Screening crystals that contain sodium by effective electron mass

Among 12 crystals that contain sodium, I want one whose effective electron mass is 0.164 mₑ, within 0.020 mₑ. I run PBE in GPAW 26.7.0, one candidate after another. Known minimum direct gaps of the candidates, from earlier calculations:

```
candidate          minimum direct gap (eV)
Na2MoSnO6 (R-3)                       2.39
NaAgCl2 (P4/mmm)                      3.23
Na3Li3P2 (P3m1)                       1.10
Rb5NaSe3 (P-62m)                      1.08
NaAgBrCl (R3m)                        2.29
Cs2Na2Sb2O5 (Cm)                      2.88
NaInF4 (R-3m)                         4.19
NaCl (CsCl type)                      4.46
Cs2NaLaF6 (Fm-3m)                     6.69
Cs2NaInF6 (Fm-3m)                     5.37
NaSbTeSe (R3m)                        1.18
NaGe3P3 (Pmc2_1)                      1.42
```

I rely on a trend seen in earlier results for crystals that contain sodium: a larger minimum direct gap usually means a larger effective electron mass.

I start with NaAgBrCl. Its effective electron mass comes out at 0.310 mₑ.

The result is above the target, so the next pick has a smaller minimum direct gap. That is Na3Li3P2, with 1.10 eV, and it gives 0.165 mₑ.

This crystal fits, which ends the search.